Search over pressure for LiBr (rock salt). Target Debye temperature: 402.52 K ± 7.00 K. Method PBE, program Quantum ESPRESSO 7.5. The grid of settings is fixed at 0, 5, 10 and 15 GPa, so every run has to use one of these.

The first calculation, at 0 GPa, returns 259.44 K. Run one sat at the edge of the available settings and came out too low. With one side left to search, 10 GPa is next. Result: 369.32 K. A straight line through the last two runs reaches the target near 13.0 GPa. Nearest available setting 15 GPa gives 404.33 K. The target is met within tolerance after three runs. No further runs.

The table gives all runs described here, in chronological order.

\begin{tabular}{lr}
\hline
pressure (GPa) & elastic Debye temperature (K) \\
\hline
0 & 259.44 \\
10 & 369.32 \\
15 & 404.33 \\
\hline
\end{tabular}